The question addressed is which share of S replaced by Se brings the mean nearest-neighbour distance of CdZnS2 (P-4m2) to 2.43 Å, within 0.01 Å. Answers are obtained from PBEsol calculations carried out in GPAW. Within this study, a crystal can be evaluated at 0, 25, 50, 75 and 100 % only.

The first run, at 0 %, gives 2.38 Å. The first run lay at the limit of the available settings, and its value is too low. Of the settings left, 25 % is taken next. The result is 2.39 Å.

The last step moved in the right direction but not far enough. The next run is therefore made further on, at 75 %, and gives 2.43 Å. The result lies within the tolerance, so the search is concluded.